Calculations with LDA in VASP 6.6.1 are used to find which of 13 crystals of space group P4mm has a refractive index of 2.303, within 0.020. They are made for one candidate at a time.

Earlier calculations give the band gap of every candidate. These values are collected in the following table.

| candidate | band gap (eV) |
|---|---|
| SnPbO3 | 1.4 |
| Ba2HfTiO6 | 2.5 |
| NaTi2BiO6 | 2.3 |
| BaCaCl2F2 | 4.8 |
| SrTiO3 | 1.8 |
| MgHfO3 | 2.0 |
| Ba2ZrTiO6 | 1.8 |
| Sr2HfTiO6 | 2.5 |
| MgSnO3 | 1.4 |
| CaTiO3 | 2.1 |
| MgTiO3 | 2.8 |
| ZrTiSn2O6 | 0.8 |
| KNbO3 | 1.5 |

Within crystals of space group P4mm, earlier results show a larger band gap mostly paired with a lower refractive index, and this is what guides the choice here.

1. We begin with NaTi2BiO6 and obtain 2.476.
2. To bring the value down, we move to a larger band gap and take MgTiO3, at 2.8 eV. The calculation gives 2.092.
3. Since the value is too low, the next candidate is Ba2HfTiO6, with a smaller band gap of 2.5 eV. Its result is 2.307.

With this, the crystal that matches the target of 2.303 has been found.